**Finding the share of Zn replaced by Be at which ZnTe (zinc blende) reaches a target maximum zone-centre vibration frequency**

The task is to tune the share of Zn replaced by Be for ZnTe (zinc blende) until its maximum zone-centre vibration frequency is 474 cm⁻¹, give or take 10 cm⁻¹. Each run is an r2SCAN+D3(BJ)-ATM calculation in the unnamed code. Runs are possible only at 0, 25, 50, 75 and 100 %.

The first run is at 100 %. It gives 546 cm⁻¹. The first run used the setting at one end of the range, and its value came out too high. Only settings on one side remain, so 75 % is next. It gives 502 cm⁻¹. The linear estimate from the last two runs is about 59 %. We take 50 %, the closest available setting. The result is 471 cm⁻¹. This is within the tolerance. The search ends after three runs.